The aim is to find the share of As replaced by Sb at which the lattice parameter b of Ga2InAs2P (Imm2) reaches 12.166 Å, within 0.030 Å. Calculations with LDA in CP2K 2026.2 are used to answer this. Only the settings 0, 25, 50, 75 and 100 % were available for the runs.

We start at 50 %, where the calculation yields 12.313 Å. The first value lies above the target, but with only one point the direction is unclear. A second run at 0 % gives 12.038 Å.

According to a straight line through the previous two runs, the target lies at about 23 %. At 25 %, the setting closest to this, the calculation gives 12.178 Å. The result lies within the tolerance, and the search is complete after three runs.